# Finding the pressure that gives CoCu2Sn (Heusler) a target lattice parameter a

This search asks which pressure gives CoCu2Sn (Heusler) a lattice parameter a of 5.87 Å, within 0.01 Å. The calculations are done with PBEsol in VASP. Runs can be done at 0, 2, 4 and 8 GPa, but not at any setting in between or beyond.

We start at 0 GPa and get 5.97 Å. Physics helps here: pressure usually shortens the lattice parameters. As the current value is too high, we move to 2 GPa. The result is 5.94 Å.

Drawing a straight line through the last two points puts the target near 6.7 GPa, so we run at 8 GPa, the closest setting available, and get 5.87 Å. That falls close enough to 5.87 Å, and the search is done.